Calculations with PBE in VASP are run on one candidate at a time to find which of 13 films that contain strontium has a surface energy of 1.121 J/m², within 0.030 J/m².

The table sets out the mean nearest-neighbour distance of every candidate, as known from earlier calculations.

```
candidate	crystal structure	film	mean nearest-neighbour distance (Å)
SrSi(001)	Cmcm	12.1 Å	2.831
Sr2SO(11-20)	R-3m	4.0 Å	2.452
Sr2Ag2PbAs(11-20)	P-6m2	7.1 Å	2.863
BaSrF4(11-20)	R-3m	6.4 Å	2.519
SrSb2O6(11-20)	P-31m	8.1 Å	2.021
SrCu2O3(100)	Cmmm	4.0 Å	1.959
SrCa2BiP(110)	P4/mmm	12.3 Å	2.931
Sr2CuO4(001)	I4/mmm	6.2 Å	2.138
SrAg2Si2(100)	I4/mmm	6.6 Å	2.615
Sr2CuO3(001)	Immm	6.4 Å	2.169
SrHfO3(100)	I4/mcm	11.6 Å	2.129
SrCoNiAs2(100)	I-4m2	4.0 Å	2.421
Sr2VO4(001)	I4/mmm	6.4 Å	2.148
```

In films that contain strontium, as earlier results show, a lower surface energy mostly accompanies a larger mean nearest-neighbour distance. The search uses this as a guide.

1. First comes Sr2CuO3(001). Its surface energy is 0.575 J/m².
2. Too low, so the search moves to a smaller mean nearest-neighbour distance and takes SrSb2O6(11-20), with 2.021 Å. The result is 1.141 J/m².

The search ends with this crystal, which meets the target after two runs.